### The lattice parameter c of Co3RuSi8 (R-3m) as a function of pressure

The target is a lattice parameter c of 38.378 Å for Co3RuSi8 (R-3m), within 0.020 Å. We calculate with r2SCAN in the unnamed code to locate the pressure that gives it. Runs are available at 0, 2.5, 5 and 7.5 GPa and at no other setting.

At 0 GPa, the first calculation yields 38.531 Å.

With the value too high, the study turns to the side that the physics favours, because pressure usually shortens the lattice parameters. It runs 2.5 GPa and obtains 38.370 Å. The result lies within the tolerance, which ends the search after two runs.